For SrZrO3 (I4/mcm), the strain along [001] under uniaxial stress was sought at which the uniaxial stress equals 5.6 GPa, within 0.6 GPa. The answer was obtained from rigid-ion Morse calculations in LAMMPS. No runs can be made at settings other than -1.6, -0.8, +0.8 and +1.6 %.

At +0.8 %, the first run gave 2.9 GPa.

It is known that more stretching needs more tensile stress. With the current value too low, the search was therefore moved to +1.6 %, where 5.5 GPa was found.

This agrees with the target of 5.6 GPa within the tolerance. In total, two runs were made.